Using LDA in CP2K 2026.2, we calculate the effective hole mass of 10 crystals that contain tin one at a time until we find one at 0.719 mₑ, within 0.050 mₑ. Before these calculations, the structures had already been relaxed with PBEsol.

Below are the values of band gap for all candidates, as obtained in earlier calculations.

```
candidate	structure	band gap (eV)
SiSnC2	P3m1	1.10
Si2GeSn3N8	Imm2	1.02
RbYSn2O6	I-42m	1.19
Si8GeSnC10	Pm	1.23
SnSiO4	C222_1	2.90
Cs2Sn2Br3Cl3	P4mm	0.74
Ga4CdSnO8	F-43m	0.37
TiSnPb2O6	P2_1/c	1.47
Mg2SiSnN4	I-4	2.35
MgSnO3	R-3	2.59
```

A useful guide comes from earlier results for crystals that contain tin: where the band gap is larger, the effective hole mass is mostly larger as well. A first run for Mg2SiSnN4 yields 1.042 mₑ. The result is above the target, which points to a crystal with a smaller band gap. Next is TiSnPb2O6 (1.47 eV), giving 0.692 mₑ. This is within the tolerance, so this crystal is the one sought.